This section seeks the thickness of a film with (11-20) faces that brings the density of states near the Fermi level of InCu2Sb (P-6m2) to 0.59 states/eV per atom within 0.01 states/eV per atom, using a series of PBE calculations in the unnamed plane-wave code. The set of settings at which calculations were possible is limited to 6.3, 8.4, 10.5 and 12.6 Å.

At 8.4 Å, the initial run yields 0.53 states/eV per atom.

This falls below the target. A second calculation, at 12.6 Å, is needed to determine the direction of change, and it gives 0.39 states/eV per atom.

As the last step led away from the target, the next setting, 6.3 Å, is chosen on the other side. It gives 0.59 states/eV per atom.

This value meets the target of 0.59 states/eV per atom within the tolerance, so no further runs are required.